## Volume per atom of NbAu2 (P6/mmm) as a function of biaxial strain in the (11-20) plane

The aim was to find the biaxial strain in the (11-20) plane that brings the volume per atom of NbAu2 (P6/mmm) to 16.310 Å³, within 0.060 Å³. I calculated it with PBEsol in Quantum ESPRESSO 7.5. Only the settings -4.5, -3, -1.5 and 0 % are open to calculation here.

My first run was at 0 %, and the result is 16.806 Å³. So far the value is too high. Since stretching a crystal usually gives it more volume, I moved to -1.5 %, which gives 16.500 Å³. Drawing a straight line through the last two points puts the target at about -2.4 %. At -3 %, the closest available setting, the result is 16.184 Å³. I stopped without a setting that matches. The target, 16.310 Å³, falls between the results at -3 % and -1.5 %, which are adjacent, and neither is close enough. The nearest result belongs to -3 % and is 16.184 Å³. Joining the two results by a straight line, I estimate that 16.310 Å³ would be reached at about -2.4 %.